## Memo: pressure needed to reach a target mean nearest-neighbour distance for Mo (bcc)

The task is to locate the pressure at which Mo (bcc) reaches a mean nearest-neighbour distance of 2.677 Å, with a tolerance of 0.003 Å. Calculations were done with PBEsol in Quantum ESPRESSO 7.5. Runs are available only at 0, 5, 10 and 20 GPa.

First, at 0 GPa: 2.708 Å.

Current result: too high. It is known that pressure usually brings the atoms closer together. That points to 5 GPa, which gives 2.692 Å.

Drawing a straight line through the last two results puts the target near 9.7 GPa. At 10 GPa, the nearest setting available, the result is 2.678 Å.

Since this is within tolerance, the search ends after three runs.